# Matching a required transverse speed of sound of CdO (zinc blende) through the share of Cd replaced by Zn

I wanted to know at which share of Cd replaced by Zn the transverse speed of sound of CdO (zinc blende) would come to 1.68 km/s, within 0.05 km/s. This was worked out with PBE calculations in Quantum ESPRESSO. Calculations could be done only for the settings 0, 25, 50, 75 and 100 %, and no values between or beyond these were available.

A first run was made at 25 %. It gave 1.88 km/s.

The value was above the target. Since one run could not show the direction, a second run was made at 50 %, which gave 2.09 km/s.

A linear estimate from the last two runs put the target at about 1 %. The closest setting available was 0 %, and the run there gave 1.69 km/s.

As this was close enough to 1.68 km/s, the search was finished.

The table below gives every run that was made, in the order in which it was done.

```
share replaced (%)  transverse speed of sound (km/s)
25                                              1.88
50                                              2.09
0                                               1.69
```